Among 14 crystals of four elements, we search for a band gap of 1.640 eV, with a tolerance of 0.100 eV. The band gap is calculated for one candidate after another, with PBEsol in GPAW 26.7.0.

Earlier calculations give the formation energy for each candidate. They are listed in the table below.

| candidate | formation energy (eV/atom) |
|---|---|
| Ni2IrMoSi4 (Pm) | -0.4849 |
| Sr2ScNbO6 (I4/mmm) | -3.1977 |
| CaMgScGe2 (Cmmm) | -0.6274 |
| NiPdSiGe (P2_1/m) | -0.5052 |
| Lu2TaAsO8 (Cm) | -2.6708 |
| NaScTi2O6 (Fm-3m) | -2.7373 |
| HfZn4SnO8 (F-43m) | -1.8255 |
| Zr3Hf3Al6C10 (P-3m1) | -0.6096 |
| BaCdC2O6 (R-3m) | -1.8295 |
| ZnBeHg2Te4 (Pmm2) | -0.2412 |
| HfWMoC3 (P3m1) | -0.2828 |
| Ti3TaSi3Ge (Pmm2) | -0.5085 |
| Na2MoSnO6 (R-3) | -1.8879 |
| TiGe2SnO8 (Cmm2) | -2.0554 |

Earlier results for crystals of four elements show a trend. Those with a higher formation energy mostly have a smaller band gap. I used this to choose the next candidate.

The search begins with ZnBeHg2Te4. Its band gap is 0.464 eV. The result is below the target. The next candidate should have a lower formation energy. We choose HfZn4SnO8, at -1.8255 eV/atom. It gives 1.000 eV. That value is too low. We move to a lower formation energy and take TiGe2SnO8, whose formation energy is -2.0554 eV/atom. The result is 1.609 eV. This is within the tolerance. So this crystal is the one, found after three runs.